The task is to find the biaxial strain in the (0001) plane at which LaFeNi4 (P-6m2) has a maximum atomic spin moment of 2.527 μB. A deviation of 0.004 μB is allowed. Each run uses PBEsol in VASP. The runs are limited to 0, +0.75, +1.5 and +2.25 %.

At +2.25 %, the first run gives 2.610 μB.

The first run used the setting at one end of the range, and its result was too high. Only settings on one side of it are left. The next run uses +0.75 %. It gives 2.558 μB.

By a straight line through the last two points, the target lies at about -0.14 %. We run at 0 %, the nearest setting. This gives 2.529 μB.

The value lies within the tolerance. We stop after three runs.

Here are all of these runs in one table. The first row is the earliest run.

| strain (%) | max. spin moment of an atom (μB) |
|---|---|
| 2.25 | 2.610 |
| 0.75 | 2.558 |
| 0 | 2.529 |